Calculations with PBEsol in VASP were used to find at which thickness of a film with (11-20) faces the density of states near the Fermi level of FeCo2 (P-6m2) came to 1.096 states/eV per atom, within 0.008 states/eV per atom. The runs were restricted to the following settings: 3.7, 4.9, 6.1 and 7.3 Å.

The search began at 7.3 Å, where the calculation gave 0.940 states/eV per atom. The first run, at an extreme setting, had fallen short of the target. With only one direction open, 6.1 Å came next. Its result was 0.984 states/eV per atom. The change was in the right direction but too small. A run further along, at 4.9 Å, gave 1.064 states/eV per atom. The last step had gone the right way but not far enough, so the next run was made further on, at 3.7 Å. It gave 1.100 states/eV per atom. With this value inside the tolerance, the search was complete after four runs.